## Setting the uniaxial stress of CsHgCl3 (cubic perovskite) by varying the strain along [110] under uniaxial stress

At which strain along [110] under uniaxial stress does the uniaxial stress of CsHgCl3 (cubic perovskite) reach 0.40 GPa, within 0.04 GPa? Calculations with PBE in Quantum ESPRESSO answer this. Runs can only be done at -1.5, -0.75, +0.75 and +1.5 %. Nothing in between is available.

Starting at -1.5 %, the calculation returns -0.38 GPa. We know that more stretching needs more tensile stress. With the value so far too low, the next setting to try is -0.75 %. It gives -0.19 GPa. A straight line through the last two runs reaches the target at about +1.58 %. The nearest available setting is +1.5 %, which gives 0.37 GPa. The target of 0.40 GPa is met within the tolerance, and the search finishes after three runs.